Finding the biaxial strain in the (0001) plane that gives MoSeS (P-3m1) the wanted minimum direct gap

This search looks for the biaxial strain in the (0001) plane at which the minimum direct gap of MoSeS (P-3m1) equals 1.36 eV, with a tolerance of 0.02 eV. The calculations are done with GLLB-SC in GPAW. The geometries come from an earlier relaxation with PBE+D3(BJ). No setting other than 0, +1.2, +2.4 and +3.6 % is available for a run.

The first run, at 0 %, gives 1.83 eV.

A value too high at the extreme setting leaves settings on one side only. Of these, +1.2 % comes next. Its result is 1.69 eV.

By a linear estimate from the two most recent runs, the target lies at about +4.0 %. At +3.6 %, the nearest available setting, the result is 1.37 eV.

The target was 1.36 eV. This result is within the tolerance, so no further run is needed.